At which biaxial strain in the (001) plane does the density of Cs2TiCu2Se4 (P4_2/mcm) reach 5.40 g/cm³, within 0.01 g/cm³? I answer this with PBEsol calculations in GPAW. Runs are available at -3, -2, -1 and 0 % and at no other settings.

The first run, at 0 %, gives 5.29 g/cm³. The value so far is too low. Since stretching a crystal usually lowers its density, I moved to −1 %, which gives 5.35 g/cm³. Fitting a straight line to the last two runs, I expect the target near −1.8 %. The run at −2 %, the nearest option, gives 5.41 g/cm³. The value is close enough to 5.40 g/cm³, so I end the search after three runs.